To find which of 14 single layers has a work function of 5.409 eV within 0.050 eV, calculations with r2SCAN in the unnamed code were carried out candidate by candidate. The mean nearest-neighbour distance of each candidate, as known from earlier calculations, is listed in the following table.

| candidate | mean nearest-neighbour distance (Å) |
|---|---|
| HfTaSe3S | 2.5511 |
| HfTaSe4 | 2.6170 |
| CoPd5I2 | 2.7052 |
| Ge2TeSe2S | 2.5461 |
| NbV2Mo3S12 | 2.3756 |
| NbWTe4 | 2.7445 |
| TaWMo2Se8 | 2.5420 |
| TaNbS4 | 2.4657 |
| MoSnS4 | 2.4452 |
| TaMoS4 | 2.4289 |
| TaMo3S8 | 2.4118 |
| ZrTiTe2Se2 | 2.6633 |
| NbTeSe | 2.6691 |
| TiSeS | 2.4636 |

In the search, use was made of the tendency, seen in earlier results for single layers, of a larger mean nearest-neighbour distance to go mostly with a smaller work function.

For CoPd5I2, the first candidate, the calculation gave 4.684 eV. A crystal with a smaller mean nearest-neighbour distance was needed after this low value, and TaWMo2Se8, at 2.5420 Å, was calculated, giving 5.540 eV. According to a linear estimate, a mean nearest-neighbour distance of about 2.5670 Å is required. The nearest candidate left is HfTaSe3S, at 2.5511 Å, which gave 5.031 eV. As the value fell short of the target, Ge2TeSe2S, whose mean nearest-neighbour distance is smaller at 2.5461 Å, was calculated next and gave 5.437 eV. The result matches the target of 5.409 eV, and the search among the crystals was ended.